Screening of crystals that contain carbon for a given bulk modulus

Which of 13 crystals that contain carbon reaches a bulk modulus of 235 GPa, within 7 GPa? We answer by computing candidates in turn with PET-MAD-S 1.6 in UPET 0.3.1.

For each candidate, the formation energy is known from previous calculations. These values are shown below.

| candidate | structure | formation energy (eV/atom) |
|---|---|---|
| Hf4C3N | Pm-3m | -1.379 |
| Si4Ge4SnC | Cm | 0.202 |
| Ti2MoSiC2 | P6_3mc | -0.753 |
| Hf3Mo3CN5 | P2/m | -1.001 |
| Si8Ge7C | Pm | 0.135 |
| Ta2Nb3C2N3 | Amm2 | -1.013 |
| LaYB4C4 | P4/m | -0.562 |
| Nb2Si2CN | P4mm | -0.279 |
| Ca3Hf3Ge2C2 | P-4m2 | -0.349 |
| V4C | Pm-3m | -0.162 |
| TaNb2CN2 | P-6m2 | -1.085 |
| Hf4SiC3 | P6_3/mmc | -1.020 |
| Ta5NbV2C8 | P2/m | -0.683 |

In earlier results for crystals that contain carbon, a higher formation energy usually accompanies a lower bulk modulus. Candidates are chosen with this in mind. The search begins with Ti2MoSiC2. Its bulk modulus is 187 GPa. Since the value is below the target, we try TaNb2CN2, with a lower formation energy of -1.085 eV/atom. This gives 267 GPa. By a linear estimate, the target corresponds to a formation energy of about -0.952 eV/atom. Hf3Mo3CN5, at -1.001 eV/atom, is the nearest remaining choice. It yields 251 GPa. The search ends without a match. The results so far and the search rule place the wanted crystal at a formation energy between -1.001 eV/atom and -0.753 eV/atom. No untried candidate has a formation energy in that range. The closest result was that of Hf3Mo3CN5, at 251 GPa.